This section searches 11 crystals that contain oxygen for an electronic permittivity of 4.47, with a tolerance of 0.09. The calculations use r2SCAN+D3(BJ) in the unnamed code and proceed candidate by candidate. The table below lists the minimum direct gap of each candidate, as known from earlier calculations.

| candidate | structure | minimum direct gap (eV) |
|---|---|---|
| HfSiO4 | I4_1/amd | 6.40 |
| Ca2SiO4 | I4/mmm | 5.72 |
| ZrO2 | P4_2/nmc | 4.72 |
| TiO2 | I4_1/amd | 2.88 |
| CaCdC2O6 | R-3 | 5.11 |
| CaMgC2O6 | R-3 | 6.26 |
| Sr2SiO4 | I4/mmm | 5.16 |
| MgO | rock salt | 5.84 |
| GeO2 | rutile | 2.60 |
| InGaZnO4 | R3m | 1.80 |
| La2O3 | P-3m1 | 4.35 |

Among crystals that contain oxygen, a larger minimum direct gap has in earlier results mostly gone together with a lower electronic permittivity. The search draws on this tendency. The first candidate is Sr2SiO4. Its electronic permittivity comes out as 3.54. Too low a result points to a crystal with a smaller minimum direct gap. The choice is TiO2, with 2.88 eV. It yields 6.01. The last two results define a straight line. It reaches the target at a minimum direct gap of roughly 4.30 eV, so La2O3, at 4.35 eV, is next. Its value is 4.47. With this result the target is met within the tolerance. This crystal is the answer, and the search took three runs.